The aim is to find, among 12 crystals that contain germanium, one whose volume per atom equals 15.892 Å³ within 0.600 Å³. Candidates are calculated one at a time with AM05, using VASP.

For each candidate, the mean atomic mass is available in advance, as listed below.

| candidate | structure | mean atomic mass (u) |
|---|---|---|
| MnFeAgGe | F-43m | 72.8 |
| SiGe4Sn3 | P-43m | 84.3 |
| Zr2SiGeO8 | I-4 | 34.3 |
| Ge2Pb | P-6m2 | 117.5 |
| Si5Ge3 | Pmm2 | 44.8 |
| TiTaGe2O6 | Fm-3m | 47.0 |
| Ti2SiGe | C2/m | 49.1 |
| HfZn2GeO6 | R3 | 47.8 |
| CoNiSiGe | Pmm2 | 54.6 |
| Mn2CoRhGe2 | P-6m2 | 69.5 |
| CeNi2Ge2 | I4/mmm | 80.6 |
| ZrGeSn2O8 | Pmm2 | 44.1 |

For crystals that contain germanium, earlier results indicate that the volume per atom is mostly larger where the mean atomic mass is higher. This trend guides the search.

Mn2CoRhGe2 is calculated first and gives a volume per atom of 12.684 Å³. Since the result falls short of the target, the next candidate has a higher mean atomic mass. This is CeNi2Ge2 (80.6 u), which gives 15.979 Å³. This crystal is therefore the one sought, found after two runs.